### A worked example: screening crystals that contain cobalt by elastic constant C44

Among 13 crystals that contain cobalt, we look for one whose elastic constant C44 comes to 133.1 GPa, allowing 5.0 GPa either way. We calculate the elastic constant C44 with PBEsol in GPAW, one crystal at a time. For each candidate, the volume per atom is already known from earlier calculations. The table that follows lists them.

```
candidate     structure  volume per atom (Å³)
CoNiSn2          P4/mmm                  15.2
GaCo2Re         Heusler                  12.3
ZrCo3        Cu3Au type                  12.6
ZnCo3C            Pm-3m                  10.1
Fe2CoRh          P4/mmm                  12.1
CoMoSi     half-Heusler                  13.8
Al2CoAg          P4/mmm                  13.7
NbCo2Rh          P4/mmm                  12.5
LuYCo6B4         P6/mmm                  10.5
TiCoBi     half-Heusler                  17.5
TaAlCo2          P4/mmm                  12.5
CoCu3        Cu3Au type                  11.2
Co2IN             P-4m2                  15.4
```

Earlier calculations on crystals that contain cobalt show a trend that guides our choice: crystals of this kind with a larger volume per atom mostly have a lower elastic constant C44. First we take TiCoBi, for which the elastic constant C44 is 50.6 GPa. Too low, so next comes CoMoSi with a smaller volume per atom of 13.8 Å³, giving 91.2 GPa. Too low. So the next pick has a smaller volume per atom. Fe2CoRh, with 12.1 Å³, gives 136.1 GPa. Because this result is within the tolerance, this crystal is the one we were looking for.